**Finding the biaxial strain in the (0001) plane that gives Bi2Te3 (R-3m) the wanted minimum direct gap**

For Bi2Te3 (R-3m), the task is to tune the biaxial strain in the (0001) plane until the minimum direct gap is 0.67 eV to within 0.02 eV. The calculations were done with r2SCAN+rVV10 in VASP. Only -1, 0, +1 and +2 % are available as settings for the runs, so intermediate values can't be checked directly.

The first setting tried is +2 %, which gives 0.48 eV. That first value was too low, and because it came from the setting at the edge of the range, there's just one direction left to try. 0 % came next and gave 0.68 eV. That sits within the tolerance of the target, so no further runs are needed. Total: two runs.